The biaxial strain in the (001) plane at which NbVO5 (Cm) attains a band gap of 1.680 eV, within 0.006 eV, is sought through calculations with PBEsol in VASP 6.6.1. Values exist only at -3.6, -2.4, -1.2 and 0 %, with no intermediate settings.

Run one, at 0 %, gives 1.603 eV.

A value below the target at the outermost setting leaves settings on one side only. The next, -1.2 %, yields 1.678 eV.

As this lies within the tolerance, no further runs are needed. The search took two runs.